**A crystal with a chosen mean nearest-neighbour distance among crystals that contain cerium**

The task is to find, among 13 crystals that contain cerium, a crystal whose mean nearest-neighbour distance is 2.5319 Å within 0.0300 Å. Calculations with PBEsol in the unnamed code treat one candidate after another.

The table below gives the known mean atomic mass of every candidate.

| candidate | structure | mean atomic mass (u) |
|---|---|---|
| K3CeF6 | Fm-3m | 37.14 |
| CeB6 | Pm-3m | 29.28 |
| BaCe2SnO6 | R3 | 63.23 |
| CeMn2Ge2 | I4/mmm | 79.05 |
| SrCeAlO4 | I4mm | 45.53 |
| Cs3CeF6 | Fm-3m | 65.28 |
| LaCeAl2Sn2 | P-6m2 | 95.07 |
| Li2CeYSe4 | C2/m | 69.85 |
| Ce2BeAs2Te | P-6m2 | 94.45 |
| CeIr5 | P6/mmm | 183.54 |
| Ce3SnO8 | C2/m | 55.59 |
| Ce2ZrSe6 | P-3m1 | 93.92 |
| CeTl3F6 | Fm-3m | 86.72 |

Among crystals that contain cerium, a higher mean atomic mass has mostly gone with a larger mean nearest-neighbour distance in earlier results, and the search uses this.

Starting with K3CeF6, we obtain a mean nearest-neighbour distance of 2.4983 Å. The last value is too low. A higher mean atomic mass points to SrCeAlO4, at 45.53 u, which gives 2.0551 Å. The calculation for SrCeAlO4 moved away from the target. The mean atomic mass is therefore not the only guide, but the search goes on. To raise the result, we choose LaCeAl2Sn2, whose mean atomic mass of 95.07 u is higher. The calculation gives 2.8553 Å. A straight line through the last two results puts the target at a mean atomic mass of about 75.05 u. Of the remaining candidates, CeMn2Ge2 comes nearest, with 79.05 u, and it gives 2.5323 Å. This crystal is therefore the one sought, and the search ends after four runs.